### TaAlCu (Amm2): adjusting pressure to reach a required lattice parameter c

At which pressure does the lattice parameter c of TaAlCu (Amm2) reach 8.467 Å, within 0.004 Å? This is answered by calculations with r2SCAN in the unnamed plane-wave code. Runs can be carried out at 0, 2, 4 and 6 GPa, and at no other setting.

The search starts at 0 GPa. The result there is 8.524 Å.

So far the value is too high. It is known that pressure usually shortens the lattice parameters. The search therefore moves to 4 GPa, with the result 8.467 Å. This meets the target of 8.467 Å within the tolerance. The search is complete.